Finding the biaxial strain in its plane at which AlAuSe2 (single layer) reaches a given band gap

The task is to find the biaxial strain in its plane at which AlAuSe2 (single layer) has a band gap of 0.640 eV, within 0.004 eV. For this, calculations are made with PBE in GPAW 26.7.0. The choice of settings is limited, since a run can be set up only at 0, +0.75, +1.5 and +3 %.

A value of 0.621 eV is found in the first run, which is made at 0 %. A value that is too low was found at the first setting, which lies at the edge of the available range. All remaining candidates are on one side of it. +1.5 % is therefore chosen, and the result is 0.662 eV. A straight line through the last two runs reaches the target at about +0.70 %. The nearest setting available is +0.75 %, where 0.641 eV is obtained. The target is therefore met within the tolerance, and the search ends here after three runs.